Among 12 crystals of two elements, one with a cohesive energy of 5.8 eV/atom is sought. The tolerance is 0.2 eV/atom. Candidates are calculated one after the other with r2SCAN in VASP 6.6.1. Relaxation of the structures was done first, with r2SCAN+rVV10. For all candidates, the mean atomic mass is known in advance. The values follow.

| candidate | mean atomic mass (u) |
|---|---|
| BN (wurtzite) | 12 |
| BN (P6_3/mmc) | 12 |
| MgC2 (rutile) | 16 |
| ZnS (Cmcm) | 49 |
| CO2 (Cmce) | 15 |
| PbO (P4/nmm) | 112 |
| PbS (Cmcm) | 120 |
| CdS (Cmcm) | 72 |
| BN (P-6m2) | 12 |
| BN (zinc blende) | 12 |
| CO2 (rutile) | 15 |
| SrO (P4/nmm) | 52 |

Earlier results for crystals of two elements show a trend. Those with a higher mean atomic mass mostly have a lower cohesive energy. This guides the choice. The rule applies only to crystals of two elements.

The first candidate is CdS. Its cohesive energy comes out at 2.6 eV/atom. The value falls short. A lower mean atomic mass should help. BN (P6_3/mmc) has 12 u and gives 6.8 eV/atom. The last two results suggest, on a straight line, a mean atomic mass of about 26 u. The nearest candidate still open is MgC2 (16 u). Its result is 5.3 eV/atom. This lies below the target. The search moves to a lower mean atomic mass. The candidate is CO2 (Cmce) (15 u), and it gives 5.8 eV/atom. It matches the target of 5.8 eV/atom. The search stops after four runs.